Searching among crystals that contain hydrogen for a target electronic permittivity

Which of 9 crystals that contain hydrogen has an electronic permittivity of 3.3, within 0.1? To answer this, candidates are calculated one after another with PBEsol in VASP. For each candidate, the minimum direct gap was already available from earlier calculations:

| candidate | structure | minimum direct gap (eV) |
|---|---|---|
| CaMgFeH6 | F-43m | 1.514 |
| LiHS | Pmc2_1 | 3.314 |
| K2CdH4 | I4/mmm | 2.656 |
| CsTiTlH6 | P3m1 | 1.602 |
| NaHF2 | R-3m | 7.077 |
| K2CaH4 | I4/mmm | 3.282 |
| LiH2BrO | Cmcm | 4.514 |
| LiH2ClO | Cmcm | 5.500 |
| LuH3O3 | P6_3 | 3.781 |

For crystals that contain hydrogen, earlier results show that a larger minimum direct gap mostly goes with a lower electronic permittivity, and the choice of candidates followed this trend.

1. For the first candidate, K2CdH4, the result is 4.6.
2. The result is above the target, so we choose a crystal with a larger minimum direct gap, namely LiHS (3.314 eV). It gives 3.3.

The result matches the target of 3.3 within the tolerance, so this crystal is the one sought.